Finding the biaxial strain in the (110) plane that gives Ba2ZrTiO6 (P4/mmm) a chosen density

This search asks which biaxial strain in the (110) plane gives Ba2ZrTiO6 (P4/mmm) a density of 6.073 g/cm³, with a tolerance of 0.020 g/cm³. The answer comes from a series of calculations with PBE in VASP 6.6.1. Only -2, -1, 0, +1 and +2 % are available as settings for the runs, and any answer must be chosen from among them.

Our first calculation, at 0 %, yields 5.960 g/cm³. With a value that is too low, we can use what physics tells us to pick the next setting. In this case stretching a crystal usually lowers its density, which points toward −1 %, and that setting gives 6.043 g/cm³. Since the direction was right but the distance too small, the next run is at −2 %, which yields 6.128 g/cm³. The target 6.073 g/cm³ lies between the results for −2 % and −1 %, which are neighbouring settings, yet neither result falls within the tolerance. The closer of the two is −1 %, with 6.043 g/cm³. A straight line between the two results would reach the target at about −1.4 %.